# A target maximum zone-centre phonon frequency without LO shift among crystals of three elements

The task: find one of 11 crystals of three elements whose maximum zone-centre phonon frequency without LO shift is 416.29 cm⁻¹, within 10.00 cm⁻¹. We calculate candidates one by one with PBE in GPAW. Earlier calculations give the mean nearest-neighbour distance of each candidate. The table lists them.

\begin{tabular}{lr}
\hline
candidate & mean nearest-neighbour distance (Å) \\
\hline
Ru4SiGe3 (R3) & 2.44 \\
KAgBr2 (P-3m1) & 3.05 \\
CdSiN2 (P3m1) & 1.85 \\
Mg2AsBr (R3m) & 2.58 \\
Sr3CaSe4 (Cmmm) & 3.08 \\
Al4AsP3 (Amm2) & 2.40 \\
GeSnSe2 (R-3m) & 2.89 \\
NaCuHg (P-6m2) & 2.85 \\
Li3GaIn (R3m) & 2.76 \\
AlCuTe2 (I-42d) & 2.62 \\
Sn3Se2S (P-3m1) & 2.98 \\
\hline
\end{tabular}

We draw on earlier results for crystals of three elements. In these, a larger mean nearest-neighbour distance mostly means a lower maximum zone-centre phonon frequency without LO shift. That steers the choice.

We start with Mg2AsBr. The result is 332.86 cm⁻¹.

The result lies below the target. The next candidate needs a smaller mean nearest-neighbour distance. We take Ru4SiGe3 (2.44 Å) and get 400.12 cm⁻¹.

Fit a straight line to the last two results. The target sits at a mean nearest-neighbour distance of about 2.41 Å. Al4AsP3, with 2.40 Å, is the best match left and yields 418.33 cm⁻¹.

That matches the target of 416.29 cm⁻¹, and we stop here after three runs.